**Selection from crystals that contain lutetium by minimum direct gap**

Among 12 crystals that contain lutetium, the aim is a minimum direct gap of 4.690 eV (tolerance 0.060 eV). Candidates are calculated one by one using LAK in VASP 6.6.1. These calculations start from structures relaxed with r2SCAN. For all candidates, the mean atomic mass is available beforehand:

| candidate | mean atomic mass (u) |
|---|---|
| LuOF (R-3m) | 70 |
| Lu2Sc2Ga2InN7 (Imm2) | 57 |
| LuTaO4 (P2/c) | 70 |
| Lu2ScAlO6 (I4/m) | 52 |
| Lu2TaNbO8 (C2) | 63 |
| LaLuTaNbO8 (P2) | 60 |
| Lu2YScO6 (R3) | 58 |
| LuTa3O9 (P2_1/m) | 66 |
| LuScTa2O8 (P2) | 59 |
| LaLuSc2O6 (P-3m1) | 50 |
| LaLuO3 (Pnma) | 72 |
| Lu2TaNbO8 (P2) | 63 |

Earlier results for crystals that contain lutetium show that a higher mean atomic mass mostly goes with a larger minimum direct gap, which guides the choice of candidates.

The first candidate is LaLuSc2O6, with a minimum direct gap of 3.612 eV. The result falls short of the target. We turn to Lu2YScO6, whose mean atomic mass is higher at 58 u, and obtain 4.702 eV. The search concludes with this crystal, which matches the target.